Screening crystals of space group I4/mmm for a given volume per atom

This search runs through 13 crystals of space group I4/mmm one at a time, calculating the volume per atom with TPSS in VASP, until one gives 12.4 Å³ within 0.4 Å³. Known beforehand for all candidates is the mean atomic mass, given here:

| candidate | mean atomic mass (u) |
|---|---|
| AgSn2 | 115 |
| CuSn2 | 100 |
| Sr2ZnN2 | 54 |
| TaAl3 | 65 |
| VSi2 | 36 |
| V2Al | 43 |
| Hf2Cd | 156 |
| CaRu2As2 | 78 |
| Al2Ru | 52 |
| HfCo2Si2 | 71 |
| TaNi3 | 89 |
| Sn | 119 |
| AuSn2 | 145 |

The search is guided by earlier results for crystals of space group I4/mmm, in which a higher mean atomic mass mostly came with a larger volume per atom. The search starts with Al2Ru, which gives 13.8 Å³. This is too high, so the next candidate has a lower mean atomic mass: V2Al, with 43 u. It gives 14.0 Å³. The result for V2Al moved away from the target, against the rule of thumb. The mean atomic mass alone does not decide the outcome. The search continues. Since the value is above the target, the search moves to a lower mean atomic mass. VSi2, at 36 u, yields 12.5 Å³. The crystal meets the criterion, so no further candidate is needed. Total: three runs.